# Finding the pressure that gives BeO (wurtzite) a prescribed density

Calculations with PBEsol in VASP are used to determine the pressure at which the density of BeO (wurtzite) equals 3.02 g/cm³, within 0.01 g/cm³. Calculations can be carried out at the following settings only: 0, 3, 6 and 12 GPa.

A starting value of 3.17 g/cm³ is obtained at 12 GPa.

The next setting is fixed by the observation that pressure raises the density. As the present value is too high, the run is made at 6 GPa. It gives 3.09 g/cm³.

If the last two points are joined by a straight line, the target is met at roughly 0.8 GPa. At 0 GPa, the nearest setting that can be used, the result is 3.01 g/cm³.

The value of 3.01 g/cm³ at 0 GPa is close enough to 3.02 g/cm³, so no further runs are required.